Which of the films with (10-10) faces has the wanted surface energy

We're looking among 11 films with (10-10) faces for one with a surface energy of 0.91 J/m², give or take 0.06 J/m². Each candidate is calculated with PBE in Quantum ESPRESSO 7.5, one after the other. So before starting, here is the mean nearest-neighbour distance of each candidate, as found in earlier calculations.

| candidate | crystal structure | film | mean nearest-neighbour distance (Å) |
|---|---|---|---|
| RhBi(10-10) | NiAs type | 3.6 Å | 2.753 |
| MgS(10-10) | P6_3mc | 7.0 Å | 2.398 |
| Pb3Te2S(10-10) | P-3m1 | 7.8 Å | 2.949 |
| Co(10-10) | hcp | 8.6 Å | 2.443 |
| NaHg2(10-10) | P6/mmm | 17.9 Å | 3.142 |
| CsInI2(10-10) | P-3m1 | 13.4 Å | 3.494 |
| ZrAlN2(10-10) | P-3m1 | 7.8 Å | 2.068 |
| BP(10-10) | wurtzite | 16.6 Å | 1.935 |
| Pd6SiGe2(10-10) | P-62m | 11.6 Å | 2.499 |
| TiWN2(10-10) | P-3m1 | 9.9 Å | 2.055 |
| PtPb(10-10) | NiAs type | 3.8 Å | 2.807 |

Earlier results for films with (10-10) faces show that those with a larger mean nearest-neighbour distance mostly have a lower surface energy. That gives us a way to choose the next candidate.

1. First we calculate PtPb(10-10). The result is 0.61 J/m².
2. The result is below the target, so we pick a crystal with a smaller mean nearest-neighbour distance, namely Pd6SiGe2(10-10) at 2.499 Å, and get 1.23 J/m².
3. If we draw a straight line through the last two points, the target sits at a mean nearest-neighbour distance near 2.658 Å. The closest remaining candidate is RhBi(10-10), at 2.753 Å, which gives 0.91 J/m².

So this crystal is the match, and the search ends after three runs.